### Finding the share of In replaced by Al that gives Ga5In3As8 (Cm) the wanted lattice parameter c

Here we search for the share of In replaced by Al that gives Ga5In3As8 (Cm) a lattice parameter c of 14.509 Å, within 0.020 Å. Each run is a calculation with PBE in VASP. Only the settings 0, 33.3, 66.7 and 100 % can be used for the runs, so we have to pick from this list.

The first run, at 33.3 %, gives 14.359 Å. Too low. To see which way the value moves, we need a second run, this time at 0 %. It gives 14.518 Å. This falls within the tolerance, so the search is finished.